### Screening crystals of space group P4/mmm for a target volume per atom

Task: among 10 crystals of space group P4/mmm, find one with a volume per atom of 12.8 Å³ ± 0.3 Å³. Each candidate is calculated separately with AM05 in VASP.

The table gives the known mean atomic mass of every candidate.

```
candidate   mean atomic mass (u)
In2Rh                     110.85
Sr2ZrTiO6                  41.03
Al3Rh2Ru                   64.64
SrHf2PbO6                  74.78
TiRu2Mo                    86.49
KBaI2Br                   102.03
TiNbAl2Pt4                121.88
K2LiFeH6                   14.70
Ba2TiPbO6                  62.57
NaLiSc2Se4                 54.47
```

In earlier results for crystals of space group P4/mmm, mean atomic masses and volumes per atom mostly rise together: a higher mean atomic mass, a larger volume per atom. The selection follows this trend.

The first candidate is TiNbAl2Pt4, with a volume per atom of 15.0 Å³.

The result is above the target. We move to a lower mean atomic mass and take In2Rh (110.85 u), which gives 20.8 Å³.

Against the rule of thumb, the value for In2Rh is further from the target. The mean atomic mass is clearly not the whole story. Since that is too high, TiRu2Mo, with a lower mean atomic mass of 86.49 u, is next. Result: 14.2 Å³.

A straight line through the last two results puts the target at a mean atomic mass of about 81.32 u. Nearest among the rest is SrHf2PbO6 (74.78 u), which gives 13.8 Å³.

From the last two results, a linear estimate puts the target near a mean atomic mass of 45.50 u. The next candidate is therefore Sr2ZrTiO6, with 41.03 u. It gives 13.0 Å³.

This crystal matches the target value 12.8 Å³, so the search stops after five runs.